## ZrPdSi2 (Pmn2_1): strain along [001] under uniaxial stress needed for a chosen volume per atom

Goal: find the strain along [001] under uniaxial stress at which the volume per atom of ZrPdSi2 (Pmn2_1) reaches 15.591 Å³, within 0.020 Å³. Calculations with PET-MAD-S 1.6 in UPET answer this. We can run at -1, 0, +1 and +2 %, nothing in between.

Run one is at +1 % and gives 15.699 Å³. Next run: -1 %, chosen because the value is too high and stretching a crystal usually gives it more volume. It gives 15.544 Å³.

The last two runs give a linear estimate of about -0.4 %. Nearest available: 0 %, with 15.620 Å³. Neither -1 % nor 0 % is within the tolerance, although 15.591 Å³ falls between their results and no available setting lies between them. Best: 0 %, 15.620 Å³. Interpolating linearly gives about -0.4 %.